**A search over biaxial strain in the (10-10) plane for a chosen maximum atomic spin moment of CrSb (NiAs type)**

To find the biaxial strain in the (10-10) plane at which CrSb (NiAs type) had a maximum atomic spin moment of 2.74 μB, within 0.01 μB, a series of PBEsol calculations was run in VASP. Runs were possible at 0, +1.2, +2.4 and +3.6 % and at no intermediate or further settings.

The search began at 0 %, which gave 2.63 μB. At the outermost setting the value was too low. This left the settings on one side only, and of these +2.4 % was taken next. It gave 2.74 μB. Since this fell within the tolerance, the search stopped after two runs.